Protocol: finding a chosen substitution energy within a set of bismuth-doped crystals that contain sulfur

This experiment searches 9 bismuth-doped crystals that contain sulfur for a substitution energy of 1.0 eV, allowing 0.1 eV either way. Each candidate is calculated separately with PET-OMAD-S, using UPET 0.3.1.

The table below summarises the change in volume per atom for each candidate, taken from earlier calculations.

| candidate | crystal structure | defect | change in volume (%) |
|---|---|---|---|
| SnPbTeS | R3m | Bi-doped, cell of 28 atoms | 0.4 |
| Cu3AsS4 | I-42m | Bi-doped, cell of 32 atoms | 2.7 |
| CuInS2 | I-42d | Bi-doped, cell of 32 atoms | 3.7 |
| TaPbS2 | P6_3/mmc | Bi-doped, cell of 32 atoms | -0.1 |
| Rh3Sn2S2 | R-3m | Bi-doped, cell of 28 atoms | 2.1 |
| Pb2SeS | R-3m | Bi-doped, +1.5% biaxial strain in the (0001) plane, cell of 28 atoms | -0.4 |
| ZnS | R3m | Bi-doped, cell of 30 atoms | 3.8 |
| Sn4Pb2Se3S3 | Pm | Bi-doped, cell of 24 atoms | 1.5 |
| Ba2CuHgS4 | P4/mmm | Bi-doped, cell of 32 atoms | -2.1 |

A guide for the search comes from earlier results for bismuth-doped crystals that contain sulfur. Within this group, a larger change in volume per atom mostly goes with a higher substitution energy.

Bi-doped Sn4Pb2Se3S3 is calculated first, and its substitution energy is 1.6 eV. The value is too high, so the search turns to a smaller change in volume per atom: Bi-doped TaPbS2, at -0.1 %, gives 0.1 eV. A straight line through the last two results puts the target at a change in volume per atom of about 0.9 %. Of the remaining candidates, Bi-doped SnPbTeS comes nearest (0.4 %), and it gives 0.4 eV. The search ends here without a match. From the results so far and the rule that guided the search, the wanted crystal should have a change in volume per atom between 0.4 % and 1.5 %, but none of the untried candidates falls in that range. The closest result was that of Bi-doped SnPbTeS, with 0.4 eV.